We are looking for a volume per atom of 5.88 Å³, within 0.30 Å³, among 12 crystals that contain nitrogen. The volume per atom is calculated for one crystal at a time, with PBEsol+D3(BJ)+ATM in GPAW.

The table below gives the mean atomic mass of each candidate, which is known beforehand.

```
candidate,mean atomic mass (u)
TaN (rock salt),97
Ta2N (CdI2 type),125
ZrTiN2 (P4/mmm),42
Ta2CN (P4/mmm),97
GaN (zinc blende),42
CrN (zinc blende),33
HfN (zinc blende),96
HfN (NiAs type),96
BN (zinc blende),12
TaN (WC type),97
BN (wurtzite),12
HfN (rock salt),96
```

This trend holds for crystals that contain nitrogen in earlier results: a higher mean atomic mass mostly comes with a larger volume per atom. It helps us decide which candidate to try.

Starting with HfN (rock salt), we get 11.24 Å³. Too high a result points to a lower mean atomic mass, and BN (zinc blende), at 12 u, is calculated next, yielding 5.79 Å³. So this crystal is the one we were looking for.